Using PET-MAD-S 1.6 in UPET, the volume per atom of 10 crystals of space group Cmm2 that contain carbon is calculated one at a time until one comes to 20.098 Å³, within 0.200 Å³. The mean atomic mass of each candidate is already known and is listed below.

```
candidate    mean atomic mass (u)
Zn3Cd3Se2C2                    72
TaSi3Ge2C2                     54
HfSi3Ge2C2                     54
Si3Ge2C3                       33
Si2Ge3Pb2C                     88
Si3Ge2PbC2                     58
Zn3Cd3Te2C2                    81
Zn3Cd3C2S2                     62
Ta2Si2Ge3C                     81
Hf3Ge2PbC2                    114
```

For crystals of space group Cmm2 that contain carbon, earlier results suggest that the mean atomic mass and the volume per atom mostly rise together: a higher mean atomic mass tends to mean a larger volume per atom. I chose the candidates with this in mind. Starting with Si3Ge2PbC2, the result was 17.012 Å³. That is too low, so the next candidate has a higher mean atomic mass: Zn3Cd3Te2C2, with 81 u. It gave 20.020 Å³. That matches the target of 20.098 Å³ within the tolerance, so this is the crystal I was looking for. It took two runs to find it.